## Ba2SrTi3O9 (Cmmm): solving for the pressure at a wanted band gap

For Ba2SrTi3O9 (Cmmm), I searched for the pressure that gives a band gap of 1.89 eV within 0.01 eV, using PBE in VASP. There are no runs outside 0, 4, 8, 12 and 16 GPa, so intermediate settings cannot be checked.

First run, at 0 GPa: 1.77 eV. Too low at the extreme setting means the remaining settings are all on one side. The next run uses 8 GPa and returns 1.85 eV. Fitting a line through the last two results puts the target near 12.0 GPa. I ran the nearest setting, 12 GPa: 1.89 eV. This meets the target within the tolerance. Total: three runs.